## MnFe2Ni7Pd2 (Pmm2): solving for the biaxial strain in the (001) plane at a wanted density

For MnFe2Ni7Pd2 (Pmm2), I searched for the biaxial strain in the (001) plane that gives a density of 8.891 g/cm³ within 0.020 g/cm³, using MACE-MPA-0 in MACE. The setting can only take the values -3, -1.5, 0, +1.5 and +3 %.

First run, at +3 %: 8.807 g/cm³. The value so far is too low. Since stretching a crystal usually lowers its density, the next setting to try is 0 %, which gives 9.018 g/cm³.

Fitting a line through the last two results puts the target near +1.8 %. I ran the nearest setting, +1.5 %: 8.904 g/cm³. That is close enough to 8.891 g/cm³ to be within the tolerance, so no further runs are needed.

For reference, here are the runs in the sequence they were done.

| strain (%) | density (g/cm³) |
|---|---|
| 3 | 8.807 |
| 0 | 9.018 |
| 1.5 | 8.904 |